This search covers 12 crystals that contain chromium. The goal is a maximum instantaneous d-shell moment of 3.672 μB within 0.080 μB, and we calculate candidates one at a time using PBEsol+DMFT in w2dynamics. All calculations start from structures relaxed with r2SCAN. The DMFT results are for the paramagnetic state at 600 K. The table below lists the maximum lasting d-shell moment for each candidate, taken from earlier calculations.

| candidate | max. lasting moment of a d shell (μB) |
|---|---|
| Ca2Cr2O5 (P4/mmm) | 2.830 |
| CrPd3Pt (Cm) | 3.980 |
| CrIr (P4/mmm) | 0.557 |
| Nb2CrMoN2 (P4mm) | 0.115 |
| Cr2Al (I4/mmm) | 0.275 |
| CrP2 (C2/m) | 0.100 |
| Cr3W2N5 (P-6m2) | 1.729 |
| VCrNi8 (P4/m) | 1.000 |
| CrPt4 (I4/m) | 3.429 |
| CrB (Cmcm) | 0.216 |
| CaCrO2 (P4/mmm) | 3.762 |
| BaCr3O4 (Cmmm) | 3.850 |

Earlier results for crystals that contain chromium show that those with a larger maximum lasting d-shell moment mostly have a larger maximum instantaneous d-shell moment, which helps choose where to look next.

1. The search begins with CrP2. Its maximum instantaneous d-shell moment is 1.835 μB.
2. Too low a value calls for a larger maximum lasting d-shell moment. The candidate CrPt4, with 3.429 μB, is calculated next and gives 3.701 μB.

That fits the target of 3.672 μB, so this crystal is the answer.